Among 12 crystals that contain zirconium, one with a formation energy of −1.73 eV/atom ± 0.10 eV/atom is sought. Each candidate is calculated in turn, using PBE in GPAW 26.7.0.

Previously calculated mean nearest-neighbour distances of the candidates are as follows.

```
candidate,mean nearest-neighbour distance (Å)
ZrIn2N3 (Immm),2.3096
KZrPBr2 (P-6m2),2.7632
ZrHfSiC (P4/mmm),2.5253
Zr2Hf5N7 (C2/m),2.2642
BaZrFe4P4 (C2/m),2.3484
CaZrTiPbO6 (F-43m),2.1537
ZrHfSnO6 (P3m1),2.2002
ZrPd2PtGe2 (P2/m),2.6437
K2CaZrO4 (F-43m),2.4777
ZrTaSi2 (Pmn2_1),2.5532
Sr2ZrTiO6 (Fm-3m),2.1611
Zr2TiO6 (P-3m1),2.1268
```

Guide for the choice: in earlier results on crystals that contain zirconium, those with a larger mean nearest-neighbour distance mostly had a higher formation energy.

Starting with CaZrTiPbO6, the calculation gives −2.72 eV/atom. That is too low. Next comes a crystal with a larger mean nearest-neighbour distance: BaZrFe4P4, at 2.3484 Å. It gives −0.66 eV/atom. Linear estimate: target at mean nearest-neighbour distance ≈ 2.2473 Å. The closest remaining candidate, Zr2Hf5N7 at 2.2642 Å, gives −1.71 eV/atom. This crystal matches the target of −1.73 eV/atom. The search ends after three runs.